The search covers 11 crystals that contain scandium, looking for a formation energy of -0.40 eV/atom within 0.08 eV/atom. I calculated the formation energy for one candidate at a time, with LDA in Quantum ESPRESSO 7.5. Earlier calculations give the volume per atom for every candidate, listed here:

| candidate | structure | volume per atom (Å³) |
|---|---|---|
| YSc2InN4 | Pmm2 | 12.006 |
| Sc2AlInN4 | P2/m | 10.577 |
| ScInCS | P3m1 | 19.520 |
| Sc5GaN6 | P-3m1 | 10.557 |
| ScSiO | R-3m | 13.964 |
| ScAgSn | half-Heusler | 21.242 |
| YScIn2N4 | P2/m | 12.300 |
| YScTa2O8 | P2 | 11.529 |
| ScGa2InO6 | R3 | 10.488 |
| ScPb3S4 | Pm-3m | 23.089 |
| Sc3Ni2Pt | P-3m1 | 15.433 |

For crystals that contain scandium, earlier results suggest a trend: the volume per atom and the formation energy tend to rise together, so those with a larger volume per atom mostly have a higher formation energy. This guides which one to pick.

The search begins with YScIn2N4. Its formation energy is -1.09 eV/atom. Too low, so the next choice is a crystal whose volume per atom is larger. That is Sc3Ni2Pt, at 15.433 Å³, and it comes out at -0.77 eV/atom. A straight line through the last two results puts the target at a volume per atom of about 19.056 Å³. Of the crystals left, ScInCS comes nearest (19.520 Å³), and it gives -0.35 eV/atom. This crystal is the answer, since its result is within the tolerance of the target.